The question here is at which share of Ti replaced by Ni the lattice parameter c of Ti (hcp) reaches 4.2674 Å, within 0.0300 Å. I answered it with MACE-MPA-0 calculations in MACE. I could run the calculations only at the following settings: 0, 25, 62.5, 75 and 100 %.

My first calculation was made at 0 % and gave 4.6837 Å. Since the first result, taken at the outermost setting, was too high, only one direction was left to explore. The next run used 25 % and returned 4.5407 Å. According to a linear estimate, the target lies at about 73 %. The run at 75 %, as close to this as the settings allow, gave 4.1864 Å. A straight line through the last two runs reaches the target at about 64 %. The nearest available setting is 62.5 %, and it gave 4.2637 Å. This falls within the tolerance, and the search was complete.

All of the calculations discussed above are summarised in the following table in order of execution.

| share replaced (%) | c (Å) |
|---|---|
| 0 | 4.6837 |
| 25 | 4.5407 |
| 75 | 4.1864 |
| 62.5 | 4.2637 |